### Finding a crystal with a set minimum direct gap among crystals that contain nitrogen

The task was to find, among 12 crystals that contain nitrogen, one whose minimum direct gap was 2.0 eV within 0.1 eV. Candidates were calculated one at a time with r2SCAN in VASP 6.6.1. The geometries used here came from an earlier relaxation with rev-vdW-DF2.

The known mean atomic mass of all candidates is given below.

| candidate | mean atomic mass (u) |
|---|---|
| BN (R3m) | 12.4 |
| InB2N3 (R-3c) | 29.7 |
| AlBN2 (Pmmn) | 16.5 |
| LiH2NO3 (P2_1/c) | 10.1 |
| AlBN2 (Amm2) | 16.5 |
| AlBN2 (Cm) | 16.5 |
| AlGaBN3 (Cm) | 24.9 |
| AlB5P2N4 (Cm) | 16.6 |
| AlBN2 (P-62m) | 16.5 |
| ScBN2 (Cm) | 20.9 |
| Al2B2AsN3 (P-6m2) | 24.1 |
| AgBiNCl (R3m) | 91.6 |

The choice was guided by earlier results for crystals that contain nitrogen: a higher mean atomic mass mostly went with a smaller minimum direct gap.

The minimum direct gap of AlBN2 (Pmmn), the first candidate, was 4.2 eV. The value exceeded the target, so we moved to a higher mean atomic mass and took InB2N3 (29.7 u), which gave 2.6 eV. This was too high, so the next candidate had a higher mean atomic mass: AgBiNCl, at 91.6 u. It gave 1.6 eV. The search closed after three runs without a result. Judged by the values obtained and the rule guiding the search, the mean atomic mass sought lay between 29.7 u and 91.6 u. None of the candidates not yet computed fell within those limits. The closest value was 1.6 eV, for AgBiNCl.